# Finding a crystal with a target minimum direct gap among films with (010) faces

Candidate by candidate, PBEsol calculations in VASP test 8 films with (010) faces for a minimum direct gap within 0.06 eV of 1.15 eV.

The following table collects the mean nearest-neighbour distance of each candidate, as known from earlier calculations.

| candidate | crystal structure | film | mean nearest-neighbour distance (Å) |
|---|---|---|---|
| BiSb3Te4Se2(010) | Cm | 8.4 Å | 2.738 |
| Sn2Pb3Te3Se2(010) | Imm2 | 9.4 Å | 2.990 |
| Cd4TeSeS2(010) | Cm | 10.7 Å | 2.547 |
| Tl2BiSbSe4(010) | C2/m | 8.4 Å | 2.774 |
| Al2InSb3(010) | Imm2 | 13.3 Å | 2.688 |
| Ag2Se(010) | Cmcm | 3.9 Å | 2.486 |
| TiO2(010) | Pbcn | 11.0 Å | 1.844 |
| In2SbAs(010) | Cm | 6.7 Å | 2.681 |

In earlier results for films with (010) faces, candidates whose mean nearest-neighbour distance is larger mostly have a minimum direct gap that is smaller. This guides which one the search tries.

The search starts with Sn2Pb3Te3Se2(010). Its minimum direct gap is 0.52 eV. Too low. We turn to Al2InSb3(010), whose mean nearest-neighbour distance is smaller at 2.688 Å, and obtain 1.12 eV. This crystal fits the target, and the search finishes after two runs.